Among 8 mercury-doped crystals, we look for a change in volume per atom of 5.87 % within 0.20 %, computing each candidate with r2SCAN in VASP. The table below lists the distance to the site's neighbours of each candidate from earlier calculations.

| candidate | crystal structure | defect | mean distance to neighbours (Å) |
|---|---|---|---|
| AlInAsP | Pmm2 | Hg-doped, cell of 32 atoms | 2.5914 |
| AlGaAsP | Pmm2 | Hg-doped, cell of 32 atoms | 2.5521 |
| TiZnO3 | R-3 | Hg-doped, cell of 40 atoms | 2.3275 |
| AlAgS2 | I-42d | Hg-doped, cell of 32 atoms | 2.5276 |
| LaTl3 | Cu3Au type | Hg-doped, cell of 32 atoms | 3.4163 |
| Y2Sc2InN5 | R3m | Hg-doped, cell of 40 atoms | 2.4468 |
| BN | zinc blende | Hg-doped, cell of 54 atoms | 1.9678 |
| ScGaCu2O4 | P-3m1 | Hg-doped, cell of 32 atoms | 2.2907 |

Among mercury-doped crystals, a larger distance to the site's neighbours has mostly gone together with a smaller change in volume per atom in earlier results, and the search makes use of this.

1. For Hg-doped ScGaCu2O4, the first candidate, we obtain a change in volume per atom of 4.60 %.
2. To raise the result, we pick Hg-doped BN, whose distance to the site's neighbours is smaller at 1.9678 Å. The calculation gives 5.78 %.

That is within the tolerance, so the search has found its crystal.